### Finding the biaxial strain in the (0001) plane that gives K4ZnSeC (R3m) the right density

The question is which biaxial strain in the (0001) plane gives K4ZnSeC (R3m) a density of 2.329 g/cm³, within a tolerance of 0.006 g/cm³. Each step is a calculation with PET-OMat-S, carried out in UPET 0.3.1. Runs are available at -3, -2, -1 and 0 % and at no other settings.

A first calculation at -2 % yields 2.365 g/cm³. It is known that stretching a crystal usually lowers its density. Since the value found so far is too high, the search shifts accordingly to 0 %, where the result is 2.289 g/cm³.

Fitting a straight line to the last two points puts the target near -1.1 %. At -1 %, the nearest setting available, the result is 2.327 g/cm³. With that, the target of 2.329 g/cm³ is met within the tolerance, and three runs turned out to be enough.